**Tuning the volume per atom of Si2GeN4 (R3m) through the share of Si replaced by Sn**

For Si2GeN4 (R3m), I determine with PET-OMat-S calculations in UPET 0.3.1 the share of Si replaced by Sn at which the volume per atom comes to 9.8 Å³ within 0.2 Å³. For this question I was limited to 0, 25, 50, 75 and 100 %.

I start at 75 % and obtain 11.6 Å³.
Since the result is too high and one run does not indicate the direction, I add a run at 50 %, which gives 10.7 Å³.
From a linear estimate based on the last two runs, I expect the target near 25 %. I run the closest available setting, 25 %, and obtain 9.9 Å³.
This is close enough to 9.8 Å³ to meet the tolerance, and I stopped there.